Screening crystals of two elements for a given band gap

Among 10 crystals of two elements, we look for one whose band gap is 2.26 eV, to within 0.20 eV. Each candidate is calculated separately with WC, using SIESTA 5.4.2. Before these calculations, the structures were relaxed with a different method, PBE.

For every candidate the mean atomic mass is known in advance, as listed below.

| candidate | mean atomic mass (u) |
|---|---|
| SiC (wurtzite) | 20.0 |
| AlF3 (R-3c) | 21.0 |
| BN (wurtzite) | 12.4 |
| MnRu3 (Pmmm) | 89.5 |
| FePd3 (Cu3Au type) | 93.8 |
| NiO (rock salt) | 37.3 |
| TaCu (R-3m) | 122.2 |
| TiO2 (P2_1/c) | 26.6 |
| GaN (wurtzite) | 41.9 |
| AlN (wurtzite) | 20.5 |

In earlier results for crystals of two elements, crystals whose mean atomic mass is higher mostly have a band gap that is smaller. This gives us a reasonable order in which to try the candidates.

We begin with BN, which gives 5.16 eV. Since the value is too high, the next candidate should have a higher mean atomic mass. We take GaN, with 41.9 u, which gives 1.71 eV. From a linear estimate based on the last two runs, the target should lie at a mean atomic mass near 37.2 u. The closest candidate left is NiO, with 37.3 u. Its result is 0.00 eV. With NiO, the value moved away from the target rather than towards it. The mean atomic mass alone does not settle the question, so the search continues. Since the value is too low, the next candidate should have a lower mean atomic mass. We take SiC, with 20.0 u, which gives 2.18 eV. This is close enough to the target, so we have found the crystal in question.